Among 12 crystals that contain nitrogen, the aim is to find one with a formation energy of −0.9006 eV/atom, within 0.0700 eV/atom, by calculating the formation energy with rev-vdW-DF2 in CP2K for one candidate after another.

Values of the volume per atom for all candidates are available from earlier calculations and appear below.

| candidate | structure | volume per atom (Å³) |
|---|---|---|
| ScGaN2 | P4/mmm | 10.73 |
| AlIn4N5 | R3m | 15.03 |
| Ge3N4 | P6_3/m | 12.80 |
| B2SbN | P-6m2 | 15.64 |
| Zr2HfN3 | P-3m1 | 11.82 |
| Hf2CN | R-3m | 11.86 |
| Zr2SiN3 | P-3m1 | 10.65 |
| TaWN2 | P-6 | 11.08 |
| Zr2Nb2CN3 | R-3m | 11.56 |
| InBSbN | P3m1 | 17.94 |
| Ta2WCN2 | Amm2 | 11.29 |
| CaInH2N | P-6m2 | 19.77 |

Among crystals that contain nitrogen, a larger volume per atom has mostly gone with a higher formation energy in earlier results, and this guides the search.

1. Calculated first, B2SbN gives 1.5731 eV/atom.
2. Too high a result calls for a smaller volume per atom, and Zr2SiN3, with 10.65 Å³, gives −1.2535 eV/atom.
3. On a straight line through the two latest results, the target lies near a volume per atom of 11.27 Å³. Among the remaining candidates, Ta2WCN2 (11.29 Å³) is closest and yields −0.9672 eV/atom.

With −0.9672 eV/atom, Ta2WCN2 meets the target, after three runs.